Objective: find the shear strain between [001] and [110] at which the minimum direct gap of ZnTe (zinc blende) reaches 2.28 eV, within 0.01 eV. Method: mBJ calculations in VASP. Structural relaxation was done separately, with r2SCAN, prior to these calculations. The accessible settings are limited to 0, +2.25, +4.5 and +6.75 %.

Run 1 at 0 %: 2.46 eV. Result of the first run, made at an extreme setting: too high. This leaves settings on one side only. +2.25 % is run next and gives 2.38 eV. The last two runs, joined by a straight line, give an estimate of about +5.1 %. The next run is at +4.5 %, the nearest setting available, and gives 2.29 eV. The target of 2.28 eV is met within tolerance, and the search stops here.